We want the biaxial strain in the (0001) plane at which the Young's modulus of GeSiC2 (R3m) comes to 341.01 GPa, give or take 1.00 GPa. Calculations with PBEsol in Quantum ESPRESSO 7.5 should tell us. For this study, runs are limited to 0, +0.8, +1.6 and +2.4 %, with nothing in between.

First up is 0 %, giving 349.99 GPa. Run one was already at the end of the range, and the value was too high. That leaves one direction to go, so the next run used +1.6 %. Result: 331.76 GPa. A straight line through the last two runs reaches the target at about +0.79 %. The nearest available setting is +0.8 %, which gives 341.13 GPa. That is inside the tolerance, so the search stops here after three runs.

To keep things easy to follow, all runs so far are collected below in the order they were done.

```
strain (%)  Young's modulus (GPa)
0                          349.99
1.6                        331.76
0.8                        341.13
```